This search covers 16 crystals of space group R-3m and targets a static permittivity of 7.37 within 0.40. The static permittivity is calculated for each candidate in turn, with PBE in VASP.

Earlier calculations give the band gap of each candidate, listed below.

| candidate | band gap (eV) |
|---|---|
| Sr2NCl | 1.94 |
| NaHF2 | 6.82 |
| Na2BrCl | 4.17 |
| B6As | 2.64 |
| KLi6BiO6 | 1.52 |
| KBiS2 | 1.44 |
| K2CaC2O6 | 4.35 |
| Si5GeN8 | 2.39 |
| BaSrF4 | 6.48 |
| Cs2IF | 3.58 |
| CdPbF4 | 3.23 |
| K2ZrB2O6 | 3.53 |
| CsLi6BiO6 | 1.48 |
| B6P | 2.48 |
| BaMgC2O6 | 4.06 |
| CaCN2 | 3.58 |

For crystals of space group R-3m, earlier results suggest that the static permittivity is mostly lower where the band gap is larger, and the search follows this trend.

1. The first result, for KLi6BiO6, is 10.80.
2. The value is above the target. The next candidate should have a larger band gap. Sr2NCl has 1.94 eV, and it gives 15.94.
3. Against expectation, Sr2NCl moved the result away from the target. The band gap is clearly only part of the picture, and we continue. To bring the value down, the search moves to a larger band gap and takes K2ZrB2O6 (3.53 eV), which gives 10.11.
4. A straight line through the last two results puts the target at a band gap of about 4.28 eV. The closest remaining candidate is K2CaC2O6 (4.35 eV), which gives 7.64.

This crystal is the one we were looking for, and the search ends here after four runs.